In this exercise I search 16 crystals of space group C2/m for a maximum zone-centre phonon frequency without LO shift of 272.01 cm⁻¹, within 20.00 cm⁻¹, calculating one candidate at a time with PET-MAD-S 1.6 in UPET.

The table below lists the mean nearest-neighbour distance of each candidate, taken from earlier calculations.

\begin{tabular}{lr}
\hline
candidate & mean nearest-neighbour distance (Å) \\
\hline
Ca4NbAsS8 & 2.548 \\
ZrWSi4 & 2.628 \\
Ti3Mo5 & 2.685 \\
Zn3CdF8 & 2.032 \\
YScN2 & 2.285 \\
Ba2SiGeF12 & 1.878 \\
Na6LiAuS4 & 2.544 \\
Nb3Mo5 & 2.751 \\
SiSn3Se8 & 2.545 \\
Zn3Te2Se & 2.684 \\
Al6CuRu2 & 2.560 \\
TaAl6W & 2.689 \\
HfTaC2 & 2.252 \\
Ta2I & 2.749 \\
Ga4Ru3 & 2.522 \\
LuZrAu4 & 2.921 \\
\hline
\end{tabular}

Earlier results for crystals of space group C2/m show that those with a larger mean nearest-neighbour distance mostly have a lower maximum zone-centre phonon frequency without LO shift. I use this to choose the next candidate. My first calculation is for Nb3Mo5, which gives 213.68 cm⁻¹. I need a higher value, so I go to a crystal with a smaller mean nearest-neighbour distance. For Ti3Mo5, with 2.685 Å, I get 271.83 cm⁻¹. That fits 272.01 cm⁻¹ within the tolerance, and the search ends after two runs.